The shear strain between [001] and [100] is sought at which the mean nearest-neighbour distance of YScInN3 (Imm2) reaches 2.240 Å, within 0.003 Å. This is answered by calculations with PBEsol in SIESTA 5.4.2. Available settings: 0, +1.8, +3.6 and +5.4 %. No other settings can be run.

The search is started at 0 %. The result is 2.291 Å. Too high a value was returned by the first run. That run had been made at an extreme setting. For this reason the remaining candidates all lie on one side, and +1.8 % is taken next. The result is 2.276 Å.

A straight line through the last two runs reaches the target at about +6.1 %. The nearest available setting is +5.4 %. It gives 2.239 Å. This is within the tolerance, and the search ends.